# LiC (Immm): matching a target lattice parameter b through the pressure

In this example we wanted to know at which pressure the lattice parameter b of LiC (Immm) reached 4.757 Å, within 0.006 Å. We answered this with PBE+D3 calculations in SIESTA 5.4.2. We restricted ourselves to 0, 2, 4 and 8 GPa, because no calculations could be carried out at any other setting.

The first run, at 0 GPa, gave 4.834 Å.
We were too high at this stage. Since pressure usually shortens the lattice parameters, we moved to 2 GPa, on the side that should correct this. That run gave 4.796 Å.
A straight line through the last two runs reached the target at about 4.1 GPa. The nearest setting available was 4 GPa, which gave 4.761 Å.
This result was within the tolerance. At 4 GPa, the value was 4.761 Å, close enough to 4.757 Å, after three runs.